Finding the pressure that gives CdPbTe2 (I4/mcm) the wanted lattice parameter a

Here's a search for the pressure at which CdPbTe2 (I4/mcm) has a lattice parameter a of 7.997 Å (tolerance 0.010 Å). All runs are PBE, done in GPAW. Only 0, 1.5, 3 and 4.5 GPa are available as settings for the runs, so intermediate values can't be checked directly.

First run: 0 GPa, giving 8.103 Å.

The value so far is too high. Since pressure usually shortens the lattice parameters, the next setting to try is 1.5 GPa, which gave 7.998 Å.

This one is inside the tolerance, which ends the search.